The aim here is to find the pressure at which HfWO5 (I4mm) has a minimum direct gap of 1.64 eV to within 0.01 eV. We address this with LDA in Quantum ESPRESSO. We used structures that had previously been relaxed with r2SCAN. Runs are available at 0, 4, 8 and 12 GPa and at no other settings.

Our first calculation was done at 12 GPa. It yields 1.77 eV. Because the first run was already at a limit of the range and came out too high, the remaining choices all fall on one side. 4 GPa was next in line and produced 1.55 eV. From a straight line through the last pair of results, the target should be reached near 7.3 GPa. The nearest setting available to us is 8 GPa, and it yields 1.64 eV. The result falls within the tolerance, so this setting is the one we keep.